### Finding the share of Mn replaced by Re that gives Mn3CdGe2 (P6/mmm) a target Poisson's ratio

To find the share of Mn replaced by Re that brings the Poisson's ratio of Mn3CdGe2 (P6/mmm) to 0.261 (within 0.004), I ran a series of MACE-MPA-0 calculations in MACE. Keep in mind that I can only compute at 33.3, 50, 83.3 and 100 %.

At 100 % the first calculation gives 0.336.

With the first run placed at one end of the range of settings and its result too high, all remaining candidates lie on a single side. Among them, 83.3 % comes next, and it gives 0.318.

A straight line through the last two runs reaches the target at about 30 %. The nearest setting I can use is 33.3 %, which gives 0.260.

Since this is within the tolerance, I ended the search here.